Finding a crystal with a given mean nearest-neighbour distance among crystals that contain aluminium

Which of 13 crystals that contain aluminium has a mean nearest-neighbour distance of 1.9397 Å, within 0.0400 Å? We answer this one candidate at a time. Each calculation uses SevenNet-l3i5 in SevenNet 0.13.0. The mean atomic mass is known for all candidates. The table gives it.

| candidate | structure | mean atomic mass (u) |
|---|---|---|
| YAlO3 | I4/mcm | 32.78 |
| ZnAlCu12Bi2 | P-6m2 | 79.55 |
| AlCoO3 | R-3 | 26.78 |
| Al2GaAsN4 | P-42m | 31.83 |
| AlInP2 | P4/mmm | 50.94 |
| ScAl | CsCl type | 35.97 |
| AlGaIn2N4 | I-4 | 47.80 |
| YAlBN3 | P3m1 | 28.12 |
| AlIn2As3 | Imm2 | 80.23 |
| Sc4AlInN6 | C2/m | 33.81 |
| BaAl4PbTe8 | P422 | 105.23 |
| Al2Pd9Ge | P-3m1 | 90.36 |
| GaAlP2 | P3m1 | 39.66 |

We limit the rule to crystals that contain aluminium. For these, earlier results show that a higher mean atomic mass mostly means a larger mean nearest-neighbour distance. The next candidate is chosen accordingly.

First candidate: YAlBN3, with a mean nearest-neighbour distance of 1.8019 Å.

Too low. The next candidate needs a higher mean atomic mass. We take ScAl, at 35.97 u. The result is 2.9275 Å.

This is too high. So a crystal with a lower mean atomic mass comes next. That is Al2GaAsN4, with a mean atomic mass of 31.83 u. It gives 1.9509 Å.

The result meets 1.9397 Å. So this crystal is the answer.